For Sb4P3I3 (Pm), the question is which pressure gives a lattice parameter a of 11.5067 Å within 0.0100 Å. Each run is a WC calculation in SIESTA. The answer is limited to the computed settings, which are 0, 1, 2, 3 and 4 GPa.

First run: 0 GPa, giving 11.6505 Å. The last result is too high. As pressure usually shortens the lattice parameters, the next candidate is 1 GPa, whose run gives 11.5826 Å.

A straight line through the last two runs reaches the target at about 2.1 GPa. The nearest available setting, 2 GPa, gives 11.5131 Å. With this run the target of 11.5067 Å is reached within the tolerance, after three runs in all.